Calculations with MACE-MPA-0+D3(BJ) in MACE 0.3.16 are used to find the pressure at which the change in volume per atom of Al2InP3 (P3m1) comes to -2.32 %, within 0.30 %. Calculations can be run only at the settings 2, 4, 6 and 8 GPa, so the answer has to be taken from among these values.

At 8 GPa, the first run yields -7.54 %. A result below the target from the first run, made at an extreme setting, leaves only one side of the range to explore. The search therefore moves to 6 GPa, where the value is -5.87 %. Drawing a straight line through the two latest points puts the target at roughly 1.7 GPa. At 2 GPa, the nearest available setting, the result is -2.13 %. The result lies within the tolerance, and the search stops here.